One candidate at a time, PBE calculations in VASP 6.6.1 give the maximum atomic spin moment of 9 films with (10-10) faces, until one reaches 3.819 μB within 0.100 μB. Earlier calculations provide the mean nearest-neighbour distances below for the candidates.

| candidate | crystal structure | film | mean nearest-neighbour distance (Å) |
|---|---|---|---|
| MnNiTe2(10-10) | P-3m1 | 7.0 Å | 2.628 |
| MnTe(10-10) | NiAs type | 11.0 Å | 2.808 |
| FeGe(10-10) | P6/mmm | 14.3 Å | 2.442 |
| MnSb(10-10) | NiAs type | 14.2 Å | 2.722 |
| Ni3Cu(10-10) | – | 9 Å, Cu at the surface | 2.476 |
| CrSe(10-10) | NiAs type | 13.1 Å | 2.636 |
| Co2Rh(10-10) | CdI2 type | 9.0 Å | 2.445 |
| FePd(10-10) | R-3m | 3.9 Å | 2.495 |
| Zn3CuO4(10-10) | – | 11 Å, Cu at the surface | 1.939 |

In films with (10-10) faces, earlier results link a larger mean nearest-neighbour distance mostly to a larger maximum atomic spin moment. This trend guides which candidate comes next.

1. The first candidate is CrSe(10-10), with a maximum atomic spin moment of 3.691 μB.
2. The result is too low. Next is MnSb(10-10), whose mean nearest-neighbour distance is larger (2.722 Å), giving 3.422 μB.
3. The rule of thumb fails for MnSb(10-10), whose result moved away from the target. So the mean nearest-neighbour distance alone does not determine the outcome. The search continues. Since the value falls short of the target, MnTe(10-10) follows, with a larger mean nearest-neighbour distance (2.808 Å) and a result of 3.877 μB.

This is within tolerance of the target, 3.819 μB, so this crystal is the one sought. The search took three runs.